# Finding the strain along [11-20] under uniaxial stress that gives CsCdBr3 (P6_3/mmc) a chosen volume per atom

Which strain along [11-20] under uniaxial stress gives CsCdBr3 (P6_3/mmc) a volume per atom of 37.31 Å³, within 0.03 Å³? Runs with PBE in VASP settle it. Runs are possible only at the following settings: -1, 0, +1 and +2 %.

A run at +1 % yields 37.51 Å³. The current value is too high. It is known that stretching a crystal usually gives it more volume. This points to 0 %, and the run there gives 37.30 Å³. The result lies within the tolerance, so no further run is needed.